Here the question is which of 9 crystals of the Cu3Au type that contain iridium reaches a lattice parameter a of 3.81 Å, give or take 0.01 Å. The lattice parameter a is computed for one candidate at a time, with PET-MAD-S 1.6 in UPET 0.3.1. The mean atomic mass of each candidate is already known and is listed below.

```
candidate  mean atomic mass (u)
ZrIr3                       167
CuIr3                       160
Al3Ir                        68
VIr3                        157
TaIr3                       189
HfIr3                       189
FeIr3                       158
NbIr3                       167
Ir3Mo                       168
```

Among crystals of the Cu3Au type that contain iridium, a higher mean atomic mass has mostly gone with a larger lattice parameter a in earlier results. This guides which candidate to try next.

We start with NbIr3, which gives 3.90 Å.

Because the last result is too high, the next choice is VIr3, a crystal with a lower mean atomic mass (157 u). It gives 3.81 Å.

That is within the tolerance, so the search ends with this crystal.